In this search, the setting that changes is the pressure, and the goal is a lattice parameter b of 2.8522 Å for CoNi2B3 (C2/m), within 0.0010 Å. All runs use LDA in CP2K. The calculations can only be carried out at a fixed set of settings, namely 0, 1.5, 3 and 6 GPa.

At 3 GPa, the starting point, the result is 2.8469 Å.

With the current result too low, physics offers a clear hint: pressure usually shortens the lattice parameters. Following that hint, the search moves to 0 GPa, which gives 2.8577 Å.

A straight line through the last two runs reaches the target at about 1.5 GPa. The nearest available setting is 1.5 GPa, which gives 2.8522 Å.

The target of 2.8522 Å has now been reached closely enough, and the search finishes after three runs.